The question is which of 9 crystals of the CsCl type reaches an elastic constant C12 of 52 GPa, to within 2 GPa. Each candidate is calculated separately with optB88-vdW, using CP2K.

The following table gives the mean nearest-neighbour distance of the candidates, taken from earlier calculations.

```
candidate  mean nearest-neighbour distance (Å)
ZnNi                                    2.5068
ScAg                                    2.9728
LaAg                                    3.3252
HfRu                                    2.8024
YCd                                     3.2439
YIn                                     3.2557
InAu                                    3.0465
InNi                                    2.7396
YAg                                     3.1472
```

For crystals of the CsCl type, earlier results give a useful rule: when the mean nearest-neighbour distance is larger, the elastic constant C12 is mostly lower. The choice below follows this rule.

We start with InNi, which gives 104 GPa. This is too high, so the next candidate should have a larger mean nearest-neighbour distance. We take YAg, whose mean nearest-neighbour distance is 3.1472 Å. It gives 56 GPa. From the last two results, a straight line points to a mean nearest-neighbour distance near 3.1812 Å. YCd is nearest among those left, with 3.2439 Å, and gives 51 GPa. The result lies within the tolerance around the target, which makes this crystal the answer to the search.